The aim of this search is to find the pressure at which the lattice parameter a of ZnSe (wurtzite) reaches 3.8765 Å, within 0.0030 Å. Each run is an LDA calculation in Quantum ESPRESSO 7.5. No run can be made at settings other than 0, 1, 2, 3 and 4 GPa.

At 1 GPa, the first calculation gives 3.9094 Å. Because pressure usually shortens the lattice parameters, and the value so far is too high, the workflow moves to 3 GPa. This run gives 3.8765 Å. With this result inside the tolerance, the workflow stops, having used two runs in total.